Goal: a density of 19.90 g/cm³ for Au (fcc), within 0.03 g/cm³, by choosing the pressure. Method: EAM, run in LAMMPS 22 Jul 2025. Runs are available only at 0, 2, 4 and 6 GPa.

First run: at 0 GPa, the result is 19.26 g/cm³. At this point the value is too low. A known fact helps here: pressure raises the density. It points the search toward 4 GPa. The value for 4 GPa is 19.70 g/cm³. A straight line through the last two runs reaches the target at about 5.8 GPa. The nearest available setting is 6 GPa. It gives 19.91 g/cm³. The result is close enough to 19.90 g/cm³. The search is complete after three runs.